Looking for the share of In replaced by Al that gives GaIn4As5 (Cm) a volume per atom of 23.2 Å³ (within 0.2 Å³). Using PET-OMAD-S+D3(BJ) in UPET. Settings are limited to 0, 37.5, 62.5, 75 and 100 %. Other values cannot be run.

Started at 62.5 %. Result: 23.6 Å³.

Value too high so far. Direction unknown, so tried 37.5 %. Got 24.7 Å³.

By a straight line through the last two points, the target lies at about 72 %. The run at 75 %, the closest setting available, gives 23.1 Å³.

This is within the tolerance of the target. The search ends.